Which of 15 films that contain aluminium has an ionisation energy of 5.799 eV, within 0.060 eV? The ionisation energy is calculated for one candidate at a time with LDA in CP2K 2026.2. PBE was used for the preceding structure relaxation.

For each candidate, the band gap is known from earlier calculations. The values follow.

```
candidate           crystal structure                    film  band gap (eV)
Al2Ga2AsP3(11-20)                 R3m                   9.8 Å           0.92
AlInCu2O4(11-20)                P-3m1                   7.8 Å           0.21
AlGaIn2N4(11-20)                 P3m1                   6.7 Å           0.95
Al2Ga2SbAs3(11-20)                R3m                   8.3 Å           0.97
ScAl2GaN4(110)                   P4mm                  10.7 Å           0.91
CaAl2Si2(11-20)                 P-3m1                   8.3 Å           0.40
Al2SbP(11-20)                     R3m                   8.3 Å           0.93
Al4TeSeC2(11-20)                    –  7 Å, Se at the surface           0.87
GaAlN2(100)                    Pmn2_1                   7.9 Å           2.09
AlGa5As6(010)                      Cm                  18.3 Å           0.67
AlTlAsP(010)                       Pm                  14.6 Å           0.64
NaAlAsI(110)                     Fmmm                   5.9 Å           0.65
AlP(11-20)                   wurtzite                   3.9 Å           2.16
Al3Ga2As2P3(100)                 Imm2                   7.9 Å           1.27
GaAlP2(11-20)                    P3m1                   9.7 Å           1.56
```

Earlier results for films that contain aluminium show that a larger band gap mostly goes with a higher ionisation energy. This guides the choice of candidates.

The search starts with CaAl2Si2(11-20). The result is 4.041 eV. The value falls short. Moving to a larger band gap, the next candidate is GaAlN2(100) (2.09 eV). It gives 6.023 eV. The result is above the target. The next candidate should have a smaller band gap. GaAlP2(11-20), at 1.56 eV, gives 5.764 eV. The crystal meets the target. No further candidates are needed.